The question here is which biaxial strain in the (001) plane sets the refractive index at 193 nm of CuBSe2 (I-42d) to 2.387, within 0.010, and we answer it with HSE06 calculations in VASP 6.6.1. Calculations are possible at -4.5, -3, -1.5 and 0 % and at no intermediate or further settings.

We start at -1.5 % and obtain 2.224.

To find the direction from a value that is too low, we add a run at -3 %, which yields 2.301.

A linear estimate from the last two runs places the target near -4.7 %. We run at -4.5 %, the closest setting available, and obtain 2.392.

The value falls within the tolerance, and the search concludes here.